Calculations with PBE+D3(BJ) in VASP serve to find the biaxial strain in the (0001) plane at which the in-plane stress of W2SeS3 (P3m1) equals 3.6 GPa within 0.7 GPa. Calculations are available only at -2.4, -1.2, +1.2 and +2.4 %.

A first calculation at +2.4 % gives 6.3 GPa.

The value so far is too high. Since more stretching needs more tensile stress, the next setting is +1.2 %, which gives 3.3 GPa.

This falls within the tolerance, which concludes the search.